### Which pressure brings Ga2AsP (R3m) to the set lattice parameter c

Target: a lattice parameter c of 19.1742 Å for Ga2AsP (R3m), within 0.0070 Å, to be reached by adjusting the pressure. Runs use r2SCAN in VASP 6.6.1. Calculations are available at 0, 0.5, 1, 1.5 and 2 GPa and at no other settings.

Starting at 0 GPa: 19.2547 Å. Pressure usually shortens the lattice parameters. With the current value too high, that points to 1 GPa, which gives 19.1766 Å. This is within the tolerance, so the search ends.